This section asks one question. What pressure gives TiSnPbC (P3m1) a lattice parameter a of 3.3669 Å, within 0.0030 Å? Runs with PBEsol in VASP settle it. The calculations can be done at 0, 1, 2 and 4 GPa only.

We start at 0 GPa. The result is 3.4079 Å.

A value that is too high calls for a change of setting. Since pressure usually shortens the lattice parameters, the change went toward 1 GPa. This gave 3.3887 Å.

Drawing a straight line through the last two results gives about 2.1 GPa. The run at 2 GPa, the nearest setting, yields 3.3679 Å.

This meets the target of 3.3669 Å within the tolerance. The search ends after three runs.